Aim of these runs: find the thickness of a film with (10-10) faces at which the ionisation energy of LuF3 (P-3m1) comes to 9.020 eV within 0.004 eV. Method: PBEsol, program: VASP. The settings available to me are 6.6, 9.9, 13.2 and 16.5 Å, and no others.

First run at 13.2 Å: 9.042 eV. Too high, and the direction is unknown after one run. Second run at 16.5 Å: 9.075 eV. The last step went the wrong way. At 9.9 Å, on the opposite side, I get 9.021 eV. The result matches the target of 9.020 eV closely enough, so I end the search.